### Finding the uniaxial strain along x at which ZnSiP2 (chalcopyrite) reaches a target shortest interatomic distance

Which uniaxial strain along x gives ZnSiP2 (chalcopyrite) a shortest interatomic distance of 2.271 Å, allowing 0.001 Å? The answer comes from calculations with PBEsol, run in the unnamed plane-wave code. Runs can only be done at 0, +1.5, +2.25 and +3 %. Nothing in between is available.

At +1.5 %, the first calculation yields 2.263 Å. We know that stretching a crystal usually moves its atoms apart. With the value so far too low, the next setting to try is +3 %. It gives 2.271 Å. The target of 2.271 Å is met within the tolerance, and the search finishes after two runs.